# Screening films with (11-20) faces for a target ionisation energy

The question is which of 9 films with (11-20) faces reaches an ionisation energy of 5.47 eV, within 0.05 eV. Each candidate is calculated in turn, with PBEsol in GPAW. The crystal structures were relaxed beforehand with PBE, a different method.

Known values of band gap from earlier calculations are given in the table for each candidate.

```
candidate	crystal structure	film	band gap (eV)
Pb3TeSeS(11-20)	P3m1	8.9 Å	1.14
MgZnTe2(11-20)	P3m1	13.4 Å	1.83
Ga2BiP(11-20)	R3m	8.4 Å	0.66
ZnCdHgSe3(11-20)	P3m1	4.3 Å	1.85
GaInAsP(11-20)	P3m1	4.1 Å	1.88
AlN(11-20)	wurtzite	7.8 Å	2.68
GaInBiAs(11-20)	R3m	6.7 Å	0.24
AlGa2P3(11-20)	P3m1	7.8 Å	1.27
Zn4TeSe2S(11-20)	P3m1	8.2 Å	1.88
```

Guide for the search: in earlier results for films with (11-20) faces, the ionisation energy is mostly higher where the band gap is larger.

1. AlN(11-20) is calculated first. The ionisation energy is 5.71 eV.
2. Above the target. Next candidate: GaInAsP(11-20), with a smaller band gap of 1.88 eV. Result: 5.47 eV.

It meets the target of 5.47 eV within the tolerance. The search stops after two runs.